Selecting from films with (110) faces by ionisation energy

Calculations with LDA in SIESTA, one candidate at a time, look for an ionisation energy of 6.6 eV within 0.2 eV among 14 films with (110) faces. Structures were relaxed beforehand with PBE.

Known band gaps of the candidates, taken from earlier calculations, are listed below.

| candidate | crystal structure | film | band gap (eV) |
|---|---|---|---|
| GeSn(110) | zinc blende | 6.6 Å, H-capped | 0.855 |
| ScAlN2(110) | P4/mmm | 6.5 Å | 1.255 |
| Sc2Si2O7(110) | C2/m | 10.2 Å | 3.926 |
| GaSb(110) | zinc blende | 8.8 Å | 0.523 |
| Sc2InN3(110) | I4/mmm | 6.9 Å | 1.103 |
| ScAsO4(110) | I4_1/amd | 9.7 Å | 2.941 |
| MgO(110) | – | 14 Å, Mg at the surface | 2.114 |
| In2Ge2O7(110) | C2/m | 5.3 Å | 1.320 |
| YScN2(110) | P4/mmm | 4.7 Å | 0.283 |
| ScB2N3(110) | C2/m | 7.6 Å | 2.064 |
| Mg7Zn2O9(110) | – | 14 Å, Zn at the surface | 1.192 |
| CuBS2(110) | I-42d | 7.1 Å | 1.485 |
| HfC(110) | zinc blende | 3.6 Å | 0.729 |
| ZnBeO2(110) | I-42d | 4.6 Å | 2.764 |

Among films with (110) faces, those with a larger band gap have mostly had a higher ionisation energy in earlier results, which guides the search.

GaSb(110) first. Its ionisation energy comes out as 4.6 eV. Since the target is undershot, the next candidate is MgO(110), whose band gap is larger at 2.114 eV, and it returns 4.7 eV. Below the target, so a larger band gap is tried next. ScAsO4(110), at 2.941 eV, gives 8.0 eV. Linear estimate for band gap: about 2.590 eV. Next ZnBeO2(110), the nearest remaining at 2.764 eV: 6.6 eV. Match found after four runs: this crystal meets 6.6 eV within tolerance.